**Searching crystals that contain sulfur for a target formation energy**

Among 11 crystals that contain sulfur, we are looking for a formation energy of -0.438 eV/atom, within 0.020 eV/atom, calculating one candidate after another with HSE06 in VASP. Each candidate's mean atomic mass is known in advance, and the list is below.

```
candidate    structure  mean atomic mass (u)
ScInCu2S4       P222_1                  51.9
InCd2CuS4        I-42m                  66.4
AgHgSCl           Pmma                  94.0
AlGa3Te2S4          Cm                  62.0
ZnS               P3m1                  48.7
Al3CuAs2S2       P-4m2                  44.8
InAuS2            R-3m                  94.0
Ag2GeTeS2         Imm2                  80.0
CsRbS           P4/nmm                  83.5
Zn2GaAgS4         Ama2                  54.6
Zr2HfTiS4O4         C2                  50.1
```

Among crystals that contain sulfur, a higher mean atomic mass has mostly gone with a higher formation energy in earlier results, so that is our guide here.

Starting with ZnS, we get a formation energy of -0.943 eV/atom. The value is too low, so we went for InCd2CuS4, which has a higher mean atomic mass of 66.4 u. It gives -0.677 eV/atom. The straight line through the last two results reaches the target at a mean atomic mass of about 82.3 u, so CsRbS, with 83.5 u, is next. It comes out at -0.975 eV/atom. With CsRbS, the value went the wrong way. So the mean atomic mass is only part of the picture, and we continue. To bring the value up to the target, we chose a crystal with a higher mean atomic mass, namely AgHgSCl at 94.0 u. The result is -0.450 eV/atom. With that, we have found the crystal we wanted, and no further candidates need checking.